**Finding the share of Se replaced by S that gives ZnSe (zinc blende) a chosen heat capacity at 300 K**

For ZnSe (zinc blende), the question is which share of Se replaced by S brings the heat capacity at 300 K to 23.2 J/(K·mol of atoms) within 0.1 J/(K·mol of atoms). Calculations with PBEsol in VASP were used to find out. The calculations were limited to the settings 0, 25, 50, 75 and 100 %. Any answer therefore refers to one of these values rather than to a point in between.

Starting at 25 % gives a value of 23.5 J/(K·mol of atoms). Since this is too high and a single run gives no direction, a second run followed at 0 %, giving 23.8 J/(K·mol of atoms). A straight line through the last two runs reaches the target at about 50 %. The nearest available setting is 50 %, which gives 23.2 J/(K·mol of atoms). The result is within the tolerance of the target, so the search finished after three runs.